This section describes a search over 15 crystals of space group I-4m2. The target is a band gap of 1.519 eV, with a tolerance of 0.200 eV, and each band gap is computed with PBE0@PBE in GPAW 26.7.0, one candidate at a time. All structures used here were first relaxed with PBEsol.

Below are the candidates together with their known mean atomic mass.

| candidate | mean atomic mass (u) |
|---|---|
| Zn2CdS3 | 56.6 |
| Al2InN3 | 35.1 |
| Y2TeSe2 | 92.7 |
| LaTaSi2O8 | 42.0 |
| SiGe | 50.4 |
| AlGa2Sb3 | 88.6 |
| Al2InAs3 | 65.6 |
| KLiZnS2 | 35.1 |
| HfSiO4 | 45.1 |
| ZrHf2SiO8 | 50.4 |
| ZrSi2GeO8 | 29.0 |
| LuTaSi2O8 | 45.0 |
| Cd3Se2S | 87.9 |
| AlGa2As2P | 57.9 |
| GeSnO4 | 42.6 |

In crystals of space group I-4m2, as earlier results show, the band gap mostly decreases as the mean atomic mass becomes higher. This served as our guide in the search. The first candidate is AlGa2As2P, and its band gap comes out as 2.708 eV. The result is above the target. We therefore pick Al2InAs3, whose mean atomic mass is higher at 65.6 u, and obtain 2.407 eV. The next candidate is chosen with a straight line through the last two results, which meets the target at a mean atomic mass of about 88.3 u. This is closest to AlGa2Sb3 (88.6 u), which gives 1.566 eV. This crystal therefore meets the requirement, which completes the search after three runs.